This section determines the biaxial strain in the (110) plane that brings the mean nearest-neighbour distance of Li (fcc) to 3.016 Å, to within 0.004 Å, using PBEsol as implemented in the unnamed plane-wave code. Calculations are available only at the settings 0, +1.2, +2.4 and +3.6 %.

The initial run is made at +2.4 % and gives 2.990 Å. The value is below the target, and one result alone does not indicate the direction to go. A second run at +3.6 % gives 2.978 Å.

A straight line through the last two runs reaches the target at about -0.2 %. The nearest available setting is 0 %, which gives 3.059 Å. Because one of the runs at 0 % and +2.4 % is above the target and the other below it, the search continues at +1.2 %, between them, where the result is 3.016 Å. Since this value is within the tolerance of the target value, no further runs are needed.